# Which biaxial strain in the (001) plane gives Bi2SeO2 (I4/mmm) the mean nearest-neighbour distance we want?

I want the mean nearest-neighbour distance of Bi2SeO2 (I4/mmm) to come to 2.5262 Å, within 0.0020 Å, and I search for the biaxial strain in the (001) plane that achieves this with PBEsol calculations in SIESTA. I can only run the calculations at -1.6, -0.8, 0, +0.8 and +1.6 %, so the answer must be picked from these settings.

The first calculation is at -1.6 %. It gives 2.5145 Å. With the value too low, I look at what we know: stretching a crystal usually moves its atoms apart. This points me to 0 %, and that run gives 2.5303 Å.

With the target between the results at -1.6 % and 0 %, I go to -0.8 % next and obtain 2.5223 Å. Neither -0.8 % nor 0 % gives a result within the tolerance, although they are neighbours and 2.5262 Å lies between their results. There is no setting in between to try. The closest is -0.8 %, at 2.5223 Å, and a straight line between the two results suggests about -0.41 %.